This section determines the biaxial strain in the (001) plane at which CaF2 (fluorite) has a band gap of 7.098 eV, within 0.003 eV, using LDA in FLEUR. All calculations use structures relaxed beforehand with PBEsol. At present, runs can be set up at -3, -2, -1 and 0 % only.

With the first setting, −1 %, the value is 7.069 eV. Too low so far. A single run cannot show the direction, so the next run is at −2 %, which gives 7.099 eV. Since the result falls within the tolerance of the target, the search ends.